**Strain along the line at right angles to a shortest lattice vector under uniaxial stress as a means of adjusting the band gap of BiSbTe2Se (single layer)**

We searched for the strain along the line at right angles to a shortest lattice vector under uniaxial stress at which the band gap of BiSbTe2Se (single layer) equals 0.50 eV to within 0.02 eV. All runs used PBE as implemented in FLEUR MaX-R8.1. The crystal structures had been relaxed beforehand with a different method, r2SCAN. The calculations are limited to 0, +1.5, +3 and +4.5 %.

The starting point was +4.5 %, which gave 0.38 eV. Starting at the limit of the range, the first run gave too low a value. The remaining settings all lie on one side of it. Of these, +3 % comes next. Its run gives 0.51 eV.

This lies within the tolerance of the target value. No further runs are needed. From interpolation between the runs, exactly 0.50 eV corresponds to about +3.12 %.